### Worked example: choosing among films that contain phosphorus by ionisation energy

The task is to pick from 11 films that contain phosphorus the one whose ionisation energy comes within 0.02 eV of 5.50 eV. Calculations with LDA in VASP are run for one candidate at a time. We start from structures that had already been relaxed with PBE. We start from what earlier calculations have already established, namely the band gap of each candidate, given in the table that follows.

| candidate | crystal structure | film | band gap (eV) |
|---|---|---|---|
| BP(10-10) | wurtzite | 5.5 Å | 0.89 |
| Pb2PF(11-20) | R-3m | 8.3 Å | 0.32 |
| B2PN(11-20) | R3m | 7.3 Å | 0.15 |
| GaP(110) | zinc blende | 9.7 Å | 0.93 |
| InP(110) | zinc blende | 4.2 Å | 1.72 |
| AlGa2In2P5(11-20) | R3m | 8.0 Å | 1.29 |
| Al2AsP(11-20) | R3m | 9.9 Å | 0.84 |
| AlGa4P5(100) | I-4m2 | 7.8 Å | 1.19 |
| B7As2P5(110) | – | 11 Å, As at the surface | 0.25 |
| B7P5N2(110) | – | 11 Å, N at the surface | 0.32 |
| Al2InP3(11-20) | P3m1 | 4.0 Å | 2.06 |

To guide the choice, we use what earlier results for films that contain phosphorus show, namely that a larger band gap usually comes with a higher ionisation energy. For InP(110), our first candidate, the result is 5.60 eV. We are above the target and therefore move to a smaller band gap. For AlGa2In2P5(11-20), at 1.29 eV, we find 5.58 eV. This is too high, so we turn to a crystal with a smaller band gap: AlGa4P5(100), whose band gap is 1.19 eV. It gives 5.62 eV. With AlGa4P5(100) the value moved the wrong way, which shows that the band gap is not the only thing that matters. We carry on. Since the result is too high, we choose GaP(110), whose band gap of 0.93 eV is smaller. The calculation gives 5.51 eV. The result meets the condition, so this is the crystal sought, found after four runs.